Finding the biaxial strain in the (0001) plane that gives Al2CdSnO6 (P-3m1) the wanted strain normal to the plane

The task here is to find the biaxial strain in the (0001) plane at which Al2CdSnO6 (P-3m1) has a strain normal to the plane of -2.0 %, allowing 0.4 % either way. The calculations use LDA in CP2K 2026.2. The settings at which I am able to carry out runs are -1.5, -0.75, +0.75 and +1.5 %.

The first run, at -1.5 %, gives 3.8 %.

My result is too high at this point. Since a crystal that is stretched in a plane usually gets thinner across it, the next setting should be +0.75 %. It gives -1.8 %. This is within the tolerance, so the search ends here.